Using PBEsol+D3(BJ) in PySCF 2.15.1, the band gap is calculated for candidates from a set of 11 crystals of two elements, one after another, until one reaches 2.3 eV within 0.1 eV. The crystal structures were relaxed beforehand with a different method, PBEsol. Before the search, the mean atomic mass of all candidates is known. The values are given below.

| candidate | structure | mean atomic mass (u) |
|---|---|---|
| GaN | zinc blende | 41.9 |
| In2Te3 | P6_1 | 122.5 |
| InSb | wurtzite | 118.3 |
| SiO2 | P4_32_12 | 20.0 |
| Rb2S | antifluorite | 67.7 |
| Nd2O3 | P-3m1 | 67.3 |
| ZnO | zinc blende | 40.7 |
| ZnO | wurtzite | 40.7 |
| Li2Te | antifluorite | 47.2 |
| InAs | wurtzite | 94.9 |
| B6As | R-3m | 20.0 |

The choice is guided by earlier results for crystals of two elements, in which a higher mean atomic mass was mostly accompanied by a smaller band gap.

The search begins with Li2Te, and the calculation gives 2.9 eV. This is too high, so the next candidate should have a higher mean atomic mass: Nd2O3, with 67.3 u. It gives 2.2 eV. With 2.2 eV, Nd2O3 meets the target of 2.3 eV, after two runs in all.